# Lattice parameter a of Hf3Te2Se2S2 (C2) as a function of share of Hf replaced by Zr

At which share of Hf replaced by Zr does the lattice parameter a of Hf3Te2Se2S2 (C2) reach 6.552 Å, within 0.004 Å? Calculations with r2SCAN+D3(BJ) in VASP 6.6.1 answer this. Values are available at 0, 33.3, 66.7 and 100 %. Other settings have no entries.

Run 1 is at 0 %. The result is 6.537 Å. The first result, from an end setting, was too low. Settings on one side are all that is left. We try 33.3 % next. The result is 6.552 Å. The result is within the tolerance, so no further run is needed.